The question here is at which biaxial strain in the (001) plane the volume per atom of Cd5Se2S3 (Cm) reaches 26.30 Å³, within 0.05 Å³. Calculations with PET-OMAD-S in UPET answer it. Keep in mind that we can only run the calculations at -3, -1.5, 0, +1.5 and +3 %, so the answer has to be one of those settings.

I started at 0 %, which gives 26.03 Å³.

The current result is too low, and stretching a crystal usually gives it more volume. Putting those two together, the next setting to try was +1.5 %. It gave 26.28 Å³. That is within the tolerance, so the search stops here.